Searching crystals that contain antimony for a target Fermi velocity

Using r2SCAN+rVV10 in VASP, we calculate the Fermi velocity of candidates from a set of 10 crystals that contain antimony, one at a time, until one lies within 0.300 ×10⁵ m/s of 3.918 ×10⁵ m/s. Structure relaxation was done beforehand, using rev-vdW-DF2. Before starting, here is the mean atomic mass of every candidate, taken as known.

```
candidate      mean atomic mass (u)
SiSbI (P3m1)                  92.25
Mn2SbBr (R3m)                 77.89
CrSbCl (P3m1)                 69.74
SiSbBr (P3m1)                 76.58
GaBSbN (R3m)                  54.08
SiSbCl (P3m1)                 61.77
AlGaSbN (R3m)                 58.12
VGe2Sb (R3m)                  79.49
GaBSbAs (R3m)                 69.30
GaBSbP (R3m)                  58.32
```

Among crystals that contain antimony, a higher mean atomic mass mostly goes with a lower Fermi velocity, according to earlier results. That helps us decide which candidate to try.

The search begins with AlGaSbN. Its Fermi velocity is 10.960 ×10⁵ m/s.

That is too high, so we move to a crystal with a higher mean atomic mass: VGe2Sb, at 79.49 u. It gives 2.537 ×10⁵ m/s.

A linear estimate from the last two results points to a mean atomic mass of roughly 75.99 u. The closest candidate left is SiSbBr, at 76.58 u, which gives 4.624 ×10⁵ m/s.

A straight line through the last two results puts the target at a mean atomic mass of about 77.56 u. Among the remaining candidates, Mn2SbBr comes nearest (77.89 u), and it gives 3.829 ×10⁵ m/s.

That matches the target within the tolerance, and the search ends with this crystal.